Calculations with PBEsol in Quantum ESPRESSO 7.5 were used to determine at which shear strain between [001] and [110] the minimum direct gap of BaZrO3 (cubic perovskite) came to 3.33 eV, within 0.01 eV. The calculations were restricted to the settings 0, +0.75, +1.5 and +2.25 %, and no other values were accessible.

At +2.25 %, the first run gave 3.24 eV. At the outermost setting the value was too low. This left the settings on one side only, and of these +1.5 % was taken next. It gave 3.28 eV. A linear estimate from the last two runs put the target at about +0.56 %, so the next run was made at the nearest available setting, +0.75 %. It gave 3.32 eV. This met the target within the tolerance, which concluded the search.